### Search among films that contain iron for a wanted net spin moment per atom

Calculations with LDA in the unnamed plane-wave code were run one candidate at a time to find which of 8 films that contain iron had a net spin moment per atom of 0.456 μB, within 0.050 μB. For each candidate, the mean nearest-neighbour distance was available from previous calculations. These values are listed here.

| candidate | crystal structure | film | mean nearest-neighbour distance (Å) |
|---|---|---|---|
| Fe3CoB2(110) | Fmm2 | 5.3 Å | 2.019 |
| FeCoNi(010) | Imm2 | 5.2 Å | 2.400 |
| Fe3CoNiPt(11-20) | P3m1 | 7.9 Å | 2.351 |
| NaFeO2(11-20) | R-3m | 8.6 Å | 1.948 |
| Li2FeNiO4(100) | I-4m2 | 3.9 Å | 1.859 |
| FeCo2Pt3(11-20) | – | 8 Å, Fe at the surface | 2.510 |
| FeCo2Pt(010) | C2/m | 3.9 Å | 2.351 |
| TiFe2(10-10) | P6_3/mmc | 11.9 Å | 2.379 |

Earlier results for films that contain iron showed that those with a larger mean nearest-neighbour distance mostly had a larger net spin moment per atom, and this guided the choice of candidates.

We started with Li2FeNiO4(100), which gave 0.371 μB.

That was too low, so a crystal with a larger mean nearest-neighbour distance came next: Fe3CoB2(110), whose mean nearest-neighbour distance was 2.019 Å. It gave 1.083 μB.

A linear estimate based on the last two results gave a mean nearest-neighbour distance of about 1.878 Å. NaFeO2(11-20), with 1.948 Å, came nearest of the candidates left and gave 0.431 μB.

This was the crystal in question, found after three runs.